This search targets a longitudinal speed of sound of 3.4 km/s, within 0.1 km/s, among 14 crystals that contain copper. Each candidate is calculated separately with SevenNet-l3i5 in SevenNet. The table lists the volume per atom for every candidate, taken from previous calculations.

| candidate | structure | volume per atom (Å³) |
|---|---|---|
| Zn5CuO6 | P-4m2 | 12.298 |
| Co2NiCu | P2/m | 11.160 |
| TaCo2Cu | P4/mmm | 12.459 |
| CoNiCuIr | P3m1 | 12.261 |
| Al4CuRu | I422 | 15.589 |
| ZrCuP | P-62m | 15.164 |
| Co2Ni2CuPd3 | Pmm2 | 12.674 |
| Co3Cu3Sn2 | Amm2 | 13.561 |
| CoNiCu2 | P4mm | 11.315 |
| NiCuIrRu | P4mm | 12.965 |
| Cu7Au | P-6m2 | 12.712 |
| Al3CuAg | P3m1 | 16.715 |
| Ba2CuO2F | R-3m | 22.674 |
| Zn3Cu2O5 | R3m | 12.132 |

Among crystals that contain copper, previous calculations indicate that those with a larger volume per atom tend to have a lower longitudinal speed of sound. The search uses this trend.

For Co3Cu3Sn2, the first candidate, the longitudinal speed of sound comes out as 4.3 km/s.

To lower the result, the search moves to a larger volume per atom with Al3CuAg (16.715 Å³), which gives 4.6 km/s.

Against expectation, the value for Al3CuAg moved away from the target, showing that volume per atom is not all that counts. Since the value lies above the target, we choose Ba2CuO2F, a crystal with a larger volume per atom (22.674 Å³). It returns 3.4 km/s.

This is the crystal sought, and the search ends after three runs.